We determine the pressure at which TiN (rock salt) has a volume per atom of 9.232 Å³. The tolerance is 0.020 Å³. Calculations use PBE as implemented in CP2K. Calculations are available only at 0, 3, 6 and 12 GPa.

We start at 0 GPa. This gives 9.611 Å³. The result to date is too high. The next step follows from the fact that pressure lowers the volume per atom. Setting 6 GPa gives 9.413 Å³. We draw a straight line through the last two results. It reaches the target at about 11.5 GPa. At 12 GPa, the nearest option, we obtain 9.233 Å³. This is within the tolerance, so no further run is needed.